Problem: at which share of S replaced by Te does the band gap of Ga2SeS (single layer) reach 1.3 eV, to within 0.1 eV? We answer this with PBEsol calculations in GPAW 26.7.0. Keep in mind that calculations are available only at 0, 33.3, 66.7 and 100 %, so the answer has to be one of these settings.

At 66.7 %, the first calculation yields 2.0 eV. The value is above the target. With only one point we cannot yet tell the direction, so we try 100 %, which gives 1.3 eV. This meets the target of 1.3 eV within the tolerance, so no further runs are needed.